Adjusting share of Ti replaced by Bi to obtain a given work function for TiSe2 (sheet)

Calculations with PBEsol, run in VASP, are used to locate the share of Ti replaced by Bi at which the work function of TiSe2 (sheet) comes to 5.44 eV, with a tolerance of 0.02 eV. Calculations are available at 0, 8.33, 14.29 and 25 % and at no other settings.

Starting at 25 % gives a value of 5.65 eV.

The first run was placed at one end of the range of settings, and its result came out too high. Only settings on one side are left to try, so the search moves to 8.33 %, which gives 5.43 eV.

The target of 5.44 eV is thereby met within the tolerance, after two runs in all.